This search looked for the pressure that gave HfTiO4 (Pmn2_1) a lattice parameter a of 3.088 Å, within 0.003 Å. The lattice parameter a was calculated with PET-OMat-S, using UPET 0.3.1. Runs were possible only at the settings 0, 5, 10 and 20 GPa, so the calculations were limited to these values.

The first setting tried was 5 GPa, and the result was 3.101 Å.

At this point the value was too high. From physics, pressure usually shortens the lattice parameters. Following this, 10 GPa was run next and gave 3.086 Å. Since this lay within the tolerance, no further runs were needed, and two runs had been made in total.